Here the question is which of 11 crystals that contain cadmium reaches an effective electron mass of 0.429 mₑ, within 0.020 mₑ. The candidates are calculated with PBEsol in VASP 6.6.1, one at a time. We begin with what is already known. Earlier calculations provide the band gap for every candidate, and these values are collected here.

\begin{tabular}{lrr}
\hline
candidate & structure & band gap (eV) \\
\hline
Mg2Zn2Cd4Te5Se3 & Pm & 0.66 \\
TiCd2SnO6 & R3 & 2.13 \\
Zn2Cd2TeSe3 & R3m & 0.42 \\
Cd4Te3Se & P-4m2 & 0.52 \\
Mg3Cd5Hg2Se8S2 & Pm & 0.36 \\
Cd4TeS3 & P-4m2 & 0.48 \\
NaLaZn3CdP4 & Pm & 0.51 \\
Mg2Zn2CdTe5 & Pm & 1.21 \\
Cd8TeSe4S3 & P3m1 & 0.64 \\
Rb2CdICl3 & Immm & 2.39 \\
Cd4TeS3 & P-43m & 0.63 \\
\hline
\end{tabular}

In earlier results for crystals that contain cadmium, the band gap and the effective electron mass have mostly risen together, so that a larger band gap usually means a larger effective electron mass. We follow this pattern when choosing the next candidate.

The first candidate is Mg3Cd5Hg2Se8S2, with an effective electron mass of 0.062 mₑ.

As the value falls short of the target, a crystal with a larger band gap is chosen next. This is Rb2CdICl3, at 2.39 eV, and the result is 0.478 mₑ.

Joining the last two results with a straight line points to a band gap near 2.15 eV. The closest remaining candidate is TiCd2SnO6, at 2.13 eV, which yields 0.323 mₑ.

After three runs, it is worth taking stock. The rule behind the search, together with the values computed so far, places the wanted band gap between 2.13 eV and 2.39 eV. None of the candidates left to try has a value in that interval, so the search stops at this point. Of the crystals computed, Rb2CdICl3 came closest, at 0.478 mₑ.